Calculations with mBJ in VASP are made, candidate by candidate, to find which of 10 crystals that contain aluminium reaches an effective hole mass of 2.15 mₑ within 0.04 mₑ. All structures had previously been relaxed using PBE. For each candidate, the band gap has been obtained in earlier calculations. The values are as follows.

| candidate | band gap (eV) |
|---|---|
| Li4AlGa2InO8 (C2) | 4.823 |
| Al3InP4 (R3m) | 1.930 |
| AlIn3Sb2P2 (Cm) | 0.744 |
| AlGaIn6N8 (Cm) | 1.174 |
| LaAl2BiO6 (P4/nbm) | 3.789 |
| AlGa2AsP2 (P3m1) | 2.247 |
| TaAlSn2O6 (P4/mmm) | 1.914 |
| AlAuSe2 (P6_3/mmc) | 1.778 |
| Al6GaBAs8 (P-42m) | 1.406 |
| Al4SbAs3 (Amm2) | 1.444 |

The choice is guided by earlier results for crystals that contain aluminium, in which a larger band gap mostly came with a larger effective hole mass. The first candidate is Al6GaBAs8, with a calculated effective hole mass of 0.28 mₑ. A larger band gap is sought because the last value is too low. The candidate LaAl2BiO6 (3.789 eV) is taken and gives 1.18 mₑ. With the result too low, Li4AlGa2InO8 is calculated next, as its band gap of 4.823 eV is larger. The value obtained is 2.15 mₑ. The crystal sought is thereby found, and no further candidates are examined.